Calculations with PBEsol in CP2K 2026.2 were run on one candidate at a time to find which of 12 crystals of space group P4/mmm had a formation energy of -2.00 eV/atom, within 0.10 eV/atom.

Values of mean atomic mass, available in advance for all candidates, are listed here.

<table>
<tr><th>candidate</th><th>mean atomic mass (u)</th></tr>
<tr><td>LuInN2</td><td>79</td></tr>
<tr><td>Sr2ScNbO6</td><td>41</td></tr>
<tr><td>BaSc2HfO6</td><td>50</td></tr>
<tr><td>Ca2ScNbO6</td><td>31</td></tr>
<tr><td>Ba2VSiO6</td><td>45</td></tr>
<tr><td>BaTiAl2O6</td><td>34</td></tr>
<tr><td>HfNbCr2Mo4</td><td>95</td></tr>
<tr><td>Mg2ScNbO6</td><td>28</td></tr>
<tr><td>AlSb</td><td>74</td></tr>
<tr><td>Sc2SnPbO6</td><td>51</td></tr>
<tr><td>TiCo2Ir</td><td>89</td></tr>
<tr><td>HfTiC2</td><td>63</td></tr>
</table>

In earlier results for crystals of space group P4/mmm, a higher formation energy was mostly found where the mean atomic mass was higher. This trend guided the search.

1. For the first candidate, BaSc2HfO6, the calculated formation energy was -2.98 eV/atom.
2. The result was below the target, so the next candidate had a higher mean atomic mass. This was HfTiC2 (63 u), which gave -0.96 eV/atom.
3. A straight line through the last two results put the target at a mean atomic mass of about 56 u. Of the remaining candidates, Sc2SnPbO6 came nearest, with 51 u, and it gave -1.99 eV/atom.

With a result within the tolerance around the target of -2.00 eV/atom, this crystal was taken as the match after three runs.